Identification of a crystal with a specified formation energy among crystals that contain niobium

Among 12 crystals that contain niobium, a crystal with a formation energy of −0.982 eV/atom ± 0.100 eV/atom is sought. Candidates are calculated one after another using GPAW at the r2SCAN level.

The table below lists the candidates together with their mean atomic mass, which is available beforehand.

```
candidate,structure,mean atomic mass (u)
Sr2NbSnO6,I4/m,48.3
ZrNbW,Imma,122.7
Nb3Mo4,C2/m,94.6
NbCu3Se4,I-42m,74.9
TaNbCo6,Fm-3m,78.4
Hf2NbN3,Cmcm,82.0
Nb3MoO8,Cmmm,41.9
ZrNbC2,R-3m,52.0
NbWSi2Ge2,C2/m,79.7
NbAg,R-3m,100.4
TaNbN2,P-6m2,75.5
TaNb3CN3,Pmm2,64.2
```

Among crystals that contain niobium, a higher mean atomic mass has mostly been found together with a higher formation energy in earlier results, and the search is guided accordingly.

TaNbCo6 was calculated first and yielded −0.037 eV/atom. Since the value was above the target, ZrNbC2 was tried next, with a lower mean atomic mass of 52.0 u. The result was −0.914 eV/atom. The result lies within the tolerance, and the crystal is taken as the one that was looked for.